Calculations with PBEsol in Quantum ESPRESSO are used to identify which of 11 crystals that contain niobium reaches a formation energy of -0.423 eV/atom, within 0.060 eV/atom, by taking the candidates one at a time. From earlier calculations, we know the mean nearest-neighbour distance of each candidate. The values are collected in the table below.

\begin{tabular}{lrr}
\hline
candidate & structure & mean nearest-neighbour distance (Å) \\
\hline
TaNbW2Si6Ge2 & Pm & 2.6330 \\
BaNbNO2 & P4mm & 2.1064 \\
Ba2ScNbO6 & Fm-3m & 2.1868 \\
KLiNb2S6 & R32 & 2.4714 \\
TiNb4N5 & C2/m & 2.1404 \\
Ti2NbVN4 & C2/m & 2.0622 \\
Ta2NbN3 & P3 & 2.0755 \\
KNbO2 & P6\_3/mmc & 2.2548 \\
TaNbP2 & Pmm2 & 2.5190 \\
Ta2Nb3P5 & P-6m2 & 2.5201 \\
TaNbIn2O8 & P2 & 1.9597 \\
\hline
\end{tabular}

The choice of candidates is guided by what earlier results show for crystals that contain niobium, namely that those with a larger mean nearest-neighbour distance mostly have a higher formation energy. The first candidate is TiNb4N5, and its formation energy comes out as -1.370 eV/atom. Since the value lies below the target, we turn to a crystal with a larger mean nearest-neighbour distance, namely TaNbP2 with 2.5190 Å, and obtain -1.071 eV/atom. Being below the target, the result points toward a larger mean nearest-neighbour distance, so we calculate TaNbW2Si6Ge2 (2.6330 Å) and find -0.413 eV/atom. Because this result meets the target of -0.423 eV/atom within the tolerance, this crystal is the one the search was after.